Searching films that contain arsenic for a chosen surface energy

The aim is to find, among 10 films that contain arsenic, one with a surface energy of 1.06 J/m², within 0.02 J/m². Candidates are calculated one after another with SevenNet-0+D3(BJ) in SevenNet.

For each candidate, the mean nearest-neighbour distance is already known from previous calculations. The table lists these values.

| candidate | crystal structure | film | mean nearest-neighbour distance (Å) |
|---|---|---|---|
| BAsO4(100) | I-4 | 4.6 Å | 1.5074 |
| AlAs(110) | zinc blende | 12.2 Å | 2.4359 |
| AlGa3Sb2As2(11-20) | P3m1 | 4.2 Å | 2.4952 |
| Al2AsP(11-20) | P3m1 | 7.8 Å | 2.3695 |
| GaIn2As3(010) | Cc | 12.6 Å | 2.5144 |
| AlIn2SbAs2(010) | Imm2 | 6.5 Å | 2.5866 |
| Ca4SbAsO(100) | I4mm | 6.8 Å | 2.5700 |
| AlGa4As5(11-20) | R3m | 4.0 Å | 2.4378 |
| Al5As2P3(11-20) | R3m | 7.9 Å | 2.3538 |
| Ga2AsP(11-20) | R3m | 7.8 Å | 2.3594 |

In films that contain arsenic, as earlier results show, the surface energy mostly falls as the mean nearest-neighbour distance rises: a larger mean nearest-neighbour distance goes with a lower surface energy. This guides the search. Ga2AsP(11-20) is calculated first. The result is 0.89 J/m². Since the value is too low, Al5As2P3(11-20) is chosen next for its smaller mean nearest-neighbour distance, 2.3538 Å. It gives 0.98 J/m². The value lies below the target, so the next candidate needs a smaller mean nearest-neighbour distance. BAsO4(100), with 1.5074 Å, gives 1.52 J/m². The search ends without a match. Based on the results so far and the rule that guided the search, the wanted crystal should have a mean nearest-neighbour distance between 1.5074 Å and 2.3538 Å. None of the untried candidates falls in that range. The closest result was that of Al5As2P3(11-20), at 0.98 J/m².